A hunt through crystals that contain scandium for a given formation energy

There are 12 crystals that contain scandium to choose from. We want one with a formation energy of -0.8512 eV/atom, give or take 0.1000 eV/atom. Each candidate is calculated in turn with PBEsol in GPAW. The volume per atom of every candidate is already known from earlier calculations. Here they are.

| candidate | structure | volume per atom (Å³) |
|---|---|---|
| Sc2V2CuIr | P4/mmm | 15.613 |
| ScAuSn | half-Heusler | 22.030 |
| ScGeSe2I | I-4m2 | 29.370 |
| Sr2ScNbO6 | P4/mmm | 13.126 |
| LiScZn4Ge4 | P4mm | 17.672 |
| YSc | WC type | 27.334 |
| ScTaGe4 | F222 | 16.540 |
| ScN | P6_3/mmc | 13.142 |
| KSc2AgO4 | C2/m | 13.138 |
| Sc3PbB | Pm-3m | 19.796 |
| Sc2CuAg | P4mm | 18.310 |
| Ba2ScNbO6 | P4/mmm | 13.815 |

Earlier results give a useful hint, at least for crystals that contain scandium. The volumes per atom and formation energies mostly move together. So a candidate with a larger volume per atom likely has a higher formation energy. The search begins with Sr2ScNbO6. The calculation gives -3.1572 eV/atom. That is too low. So the next crystal should have a larger volume per atom. We pick ScAuSn, with 22.030 Å³. It gives -0.8438 eV/atom. That matches the target of -0.8512 eV/atom. The search ends here, after two runs.